The transverse strain of Bi2S3 (Pnma) should come to -0.471 %, within 0.070 %. The question is which strain along [010] under uniaxial stress achieves this. Runs with PET-MAD-S 1.6+D3(BJ) in UPET 0.3.1 are used to find out. Only -2, -1, +1 and +2 % can be used. Other settings are not available for runs.

First run: at +2 %, the value is -0.651 %. The value so far is too low. It is known that a crystal that is stretched in one direction usually shrinks across it. The next setting is therefore +1 %. It gives -0.325 %. The search ends without a match. The results for +1 % and +2 % bracket -0.471 %. No setting lies between them. Neither is close enough. The best is +1 %, which gives -0.325 %. A line through both results crosses the target near +1.4 %.